# Finding the share of Te replaced by Se at which CdCu2SiTe4 (Aem2) reaches a wanted density

This search targets a density of 5.30 g/cm³ (within 0.02 g/cm³) for CdCu2SiTe4 (Aem2), varying the share of Te replaced by Se. All runs use r2SCAN in the unnamed code. Runs can be performed at 0, 12.5, 62.5, 87.5 and 100 %, but not at any intermediate setting.

At 0 %, the first result is 5.70 g/cm³.

The first run used an end setting of the range and gave a value that is too high, so only settings on one side remain. We therefore continue with 12.5 %, which gives 5.66 g/cm³.

We moved in the right direction but fell short, and try 87.5 % next. It gives 5.37 g/cm³.

The trend is right but the step was too short, so we run at 100 % and get 5.31 g/cm³.

The target is met at 100 %, with 5.31 g/cm³, after four runs.